Here I determine the strain along the line at right angles to a shortest lattice vector under uniaxial stress at which WMoSeS3 (single layer) reaches a band gap of 2.868 eV, within 0.009 eV, by calculation with PBE0@PBE in GPAW 26.7.0. All structures were first relaxed with r2SCAN, and I used them as they were. For the calculations, I am limited to -1.6, -0.8, 0, +0.8 and +1.6 %.

A first run at -0.8 % yields 2.905 eV. This is too high, and one run does not tell me which way to go, so I try +0.8 %. It gives 2.823 eV. The straight line through the last two runs crosses the target at about -0.08 %. I therefore calculate at 0 %, the nearest setting, which yields 2.865 eV. I am now within the tolerance of the target and stop after three runs.